The question: at which pressure does the band gap of AlAsO3 (R3m) reach 4.090 eV, within 0.008 eV? Calculations with r2SCAN in VASP 6.6.1 answer it. The atomic positions and cells had already been relaxed with PBE. Runs are available only at 0, 1.5, 3, 4.5 and 6 GPa.

The search starts at 1.5 GPa, which gives 4.199 eV. We are above the target. To learn the direction, a second run is needed. At 0 GPa it gives 4.240 eV. Draw a straight line through the last two results. It meets the target near 5.5 GPa. We run the nearest setting, 6 GPa, and get 4.089 eV. The result is close enough to 4.090 eV. The search is complete after three runs.